Biaxial strain in the (0001) plane and the volume per atom of MoSeS (P6_3mc)

This section determines, by PBE+D3(BJ) calculations in VASP, the biaxial strain in the (0001) plane for which the volume per atom of MoSeS (P6_3mc) is 18.93 Å³, within 0.04 Å³. No settings other than 0, +0.8, +1.6 and +2.4 % are accessible to calculation.

At 0 %, the first run yields 18.42 Å³. At this stage the result was too low. It is known that stretching a crystal usually gives it more volume. Accordingly, the search moved to +0.8 %, where the calculated value was 18.66 Å³. The straight line through the two most recent points crosses the target at about +1.70 %. A run at +1.6 %, the nearest available setting, gives 18.90 Å³. This result lies within the tolerance, and the search ended.